Goal: find the number of layers that brings the minimum direct gap of MoTe2 (P6_3/mmc) to 1.137 eV, give or take 0.004 eV. Method: LDA, code: PySCF. The atomic positions and cell shapes used here were obtained earlier with rev-vdW-DF2. Runs are possible only at 1, 2, 3 and 4 layers.

Starting point: 4 layers, which gives 1.057 eV.

With the first run at an end of the range and its value too low, there is just one side left to search. Next in line is 3 layers, giving 1.071 eV.

We moved in the right direction, just not far enough. The next run is at 2 layers, further on, and gives 1.090 eV.

The last step went the right way but not far enough, so we go further, to 1 layer. It gives 1.137 eV.

This is close enough to the target of 1.137 eV, and the search stops after four runs.